This entry looks for an ionisation energy of 4.771 eV, to within 0.090 eV, among 11 films with (11-20) faces, calculating one candidate at a time with HSE06 in VASP. Before these calculations, all crystal structures had been relaxed with PBEsol. From earlier runs, the band gap of each candidate is as follows.

| candidate | crystal structure | film | band gap (eV) |
|---|---|---|---|
| GaInAsP(11-20) | R3m | 4.1 Å | 2.43 |
| GdGaO3(11-20) | – | 7 Å, Ga at the surface | 3.15 |
| AlGaInP3(11-20) | P3m1 | 9.9 Å | 1.69 |
| Sn2PbS3(11-20) | P-3m1 | 8.2 Å | 1.44 |
| ScGaHgO4(11-20) | R3m | 8.3 Å | 2.88 |
| Cd2PCl(11-20) | P3m1 | 8.6 Å | 1.70 |
| CdHg2Se3(11-20) | P3m1 | 4.3 Å | 2.16 |
| Sn2TeS(11-20) | R-3m | 8.5 Å | 1.08 |
| CdHgTeS(11-20) | P3m1 | 6.6 Å | 2.16 |
| NaLi5P2(11-20) | P3m1 | 4.3 Å | 1.20 |
| AlGaSbAs(11-20) | R3m | 8.4 Å | 1.44 |

Earlier results for films with (11-20) faces show that those with a larger band gap mostly have a higher ionisation energy. This guides the choice among the candidates.

A first calculation on NaLi5P2(11-20) returns 3.191 eV. Too low. Next is CdHg2Se3(11-20), which has a larger band gap (2.16 eV), giving 5.935 eV. A linear estimate from the last two results places the target near a band gap of 1.75 eV. The closest remaining candidate is Cd2PCl(11-20) (1.70 eV), which gives 5.728 eV. With the value too high, Sn2PbS3(11-20) comes next for its smaller band gap of 1.44 eV, and it gives 4.730 eV. Close enough to 4.771 eV. This crystal is the one, found after four runs.